I want the effective hole mass of AlGa3O6 (R3) to come to 1.605 mₑ, within 0.007 mₑ, and I search for the biaxial strain in the (0001) plane that achieves this with PBEsol calculations in Quantum ESPRESSO. Runs are available at 0, +1, +2 and +3 % and at no other setting.

Starting at 0 %, I obtain 1.445 mₑ. Too low on the first run, at a setting that cannot be pushed further: so the remaining candidates all lie on one side. The next run uses +1 % and gives 1.532 mₑ. According to a linear estimate from the last two runs, about +1.8 % should hit the target. The nearest available choice is +2 %. It yields 1.607 mₑ. This is within the tolerance of the target, so I stop here after three runs.